Goal: find the thickness of a film with (010) faces at which the ionisation energy of ZnSiS3 (Cc) reaches 6.351 eV, within 0.020 eV. Calculations with PBEsol in Quantum ESPRESSO answer this. Runs are possible only at 5.6, 11.1, 16.7 and 22.2 Å.

At 16.7 Å the result is 5.998 eV. Too low. With one point the direction is unknown, so the next run is at 11.1 Å, giving 6.025 eV. Not far enough yet. The next run, further along at 5.6 Å, gives 6.361 eV. Target reached within the tolerance after three runs, so no further runs are needed.